## Finding a crystal with a set density among crystals of two elements

We search 9 crystals of two elements for a density of 9.207 g/cm³ within 0.200 g/cm³, calculating each candidate separately with PBEsol in VASP.

The mean atomic mass is available in advance for every candidate and appears in the table below.

```
candidate	structure	mean atomic mass (u)
CoGe3	Cu3Au type	69
NaY	CsCl type	56
InAg	CsCl type	111
GaF	zinc blende	44
ZrSe3	P2_1/m	82
HgH2	I4_1/amd	68
NaI	zinc blende	75
InAs	rock salt	95
LiCl	R3m	21
```

In earlier results, crystals of two elements whose mean atomic mass is higher mostly show a density that is higher. The choice of candidates relies on this.

First, we calculate NaY and obtain 2.994 g/cm³. To raise the value, the next candidate is InAg, with a higher mean atomic mass of 111 u. It gives 9.240 g/cm³. The result falls within the tolerance of the target, so this crystal is the one sought, found after two runs.